One of 13 crystals of space group R3 that contain oxygen is wanted whose mean nearest-neighbour distance is 2.0598 Å within 0.0200 Å. The mean nearest-neighbour distance comes from PBEsol runs in VASP, one crystal per run. The candidates and their known mean atomic mass:

```json
[
  {"candidate": "Mg2HfSiO6", "mean atomic mass (u)": 35.1},
  {"candidate": "LiNbO3", "mean atomic mass (u)": 29.6},
  {"candidate": "Mg2SiSnO6", "mean atomic mass (u)": 29.1},
  {"candidate": "Cd2GePbO6", "mean atomic mass (u)": 60.1},
  {"candidate": "CsCdN3O6", "mean atomic mass (u)": 34.8},
  {"candidate": "Mg2VBO6", "mean atomic mass (u)": 20.6},
  {"candidate": "LuAl3O6", "mean atomic mass (u)": 35.2},
  {"candidate": "MgCu2WO6", "mean atomic mass (u)": 43.1},
  {"candidate": "FeCoSb2O6", "mean atomic mass (u)": 45.4},
  {"candidate": "Sc2RuBiO6", "mean atomic mass (u)": 49.6},
  {"candidate": "CrCuSn2O6", "mean atomic mass (u)": 44.9},
  {"candidate": "InCuSn2O6", "mean atomic mass (u)": 51.2},
  {"candidate": "Hf2ZnCdO6", "mean atomic mass (u)": 63.1}
]
```

In earlier results for crystals of space group R3 that contain oxygen, mean atomic masses and mean nearest-neighbour distances mostly rise together: a higher mean atomic mass, a larger mean nearest-neighbour distance. The selection follows this trend.

Starting with InCuSn2O6, the mean nearest-neighbour distance comes out at 2.0379 Å. The result is below the target. We move to a higher mean atomic mass and take Cd2GePbO6 (60.1 u), which gives 2.0033 Å. Cd2GePbO6 breaks the rule of thumb: its result lies further from the target, so more than the mean atomic mass plays a part. Since that is too low, Hf2ZnCdO6, with a higher mean atomic mass of 63.1 u, is next. Result: 2.0528 Å. That is the crystal sought. Search complete after three runs.